### Finding the biaxial strain in the (0001) plane for a target effective electron mass in TiSi4C5 (R3m)

We look for the biaxial strain in the (0001) plane at which TiSi4C5 (R3m) has an effective electron mass of 1.76 mₑ. A deviation of up to 0.01 mₑ is accepted. The calculations use GFN1-xTB in tblite 0.8.0. Runs can be carried out at -2, -1, 0, +1 and +2 % and at no other settings.

We begin with a run at 0 %. This gives 1.71 mₑ.

This is too low. With one run, the right direction is unknown. The second run uses +2 %. Its result is 1.66 mₑ.

By a linear estimate, the target lies at about -2.0 %. We take the nearest available setting, -2 %. The result is 1.84 mₑ.

Between -2 % and 0 % the value crosses the target. The next setting, -1 %, lies in that range. It yields 1.76 mₑ.

The result falls inside the tolerance. The search is complete.